## Determination of the biaxial strain in the (001) plane that sets the strain normal to the plane of Zn3Te2S (C222)

This search looks for the biaxial strain in the (001) plane that gives Zn3Te2S (C222) a strain normal to the plane of 2.580 %, allowing 0.300 %. All runs are done in GPAW with PBEsol. For this search, runs are limited to -2.4, -1.2, +1.2 and +2.4 %.

At -1.2 %, the first calculation yields 1.366 %. The current value is too low. Since a crystal that is stretched in a plane usually gets thinner across it, the next run moves to -2.4 %, which gives 2.715 %. This is within the tolerance of the target, and the search stops after two runs.